# Finding the pressure that gives InP (zinc blende) a target lattice thermal conductivity at 300 K

At which pressure does InP (zinc blende) attain a lattice thermal conductivity at 300 K of 46.88 W/(m K), within 1.00 W/(m K)? PET-MAD-S 1.6+D3(BJ) calculations in UPET address this. We considered exclusively the values 0, 1.5, 3 and 6 GPa.

Starting from 0 GPa, the result is 70.53 W/(m K). An initial calculation at the limit of the range gave a value above the target. Only settings in one direction are therefore left, and 3 GPa follows with 60.67 W/(m K). Linear estimation from the last two points suggests about 7.2 GPa, so 6 GPa is run next, yielding 47.18 W/(m K). This lies within the tolerance of the target, so the search ends after three runs.